Goal: find the strain along [100] under uniaxial stress that brings the mean nearest-neighbour distance of AlIn3N4 (Pm) to 2.0264 Å, give or take 0.0007 Å. Method: PET-OMAD-S, code: UPET. Runs are possible only at -2, -1, 0, +1 and +2 %.

The first run, at +2 %, gives 2.0298 Å. The value so far is too high. Since stretching a crystal usually moves its atoms apart, the next setting to try is 0 %, which gives 2.0222 Å. Drawing a straight line through the last two points puts the target near +1.1 %. So we go to +1 %, which gives 2.0260 Å. That meets the target of 2.0264 Å within the tolerance, so no further runs are needed.